The target is a strain normal to the plane of 0.27 % for Al4C3 (R-3m), with a tolerance of 0.03 %. The setting varied is biaxial strain in the (0001) plane, and each point is calculated with PBE in SIESTA. Calculations are available only at -1, -0.5, +0.5 and +1 %.

A first calculation at +0.5 % returns −0.14 %. The value so far is too low. Since a crystal that is stretched in a plane usually gets thinner across it, the next run uses −1 %, which gives 0.28 %. That matches the target of 0.27 % within the tolerance, and the search stops here.